The question is at which pressure the density of Na2Te (antifluorite) reaches 3.42 g/cm³, within 0.03 g/cm³. We answer it with PET-OMAD-S calculations in UPET. Any run has to use one of 0, 1.5, 3, 4.5 and 6 GPa. Settings in between are not available.

The first calculation is at 0 GPa, and it gives 3.02 g/cm³. The current value is too low, and pressure raises the density. So the next run uses 1.5 GPa. The result is 3.24 g/cm³. The linear estimate from the last two runs is about 2.7 GPa. The nearest setting we can use is 3 GPa: 3.41 g/cm³. This is close enough to 3.42 g/cm³, within the tolerance. The search ends after three runs.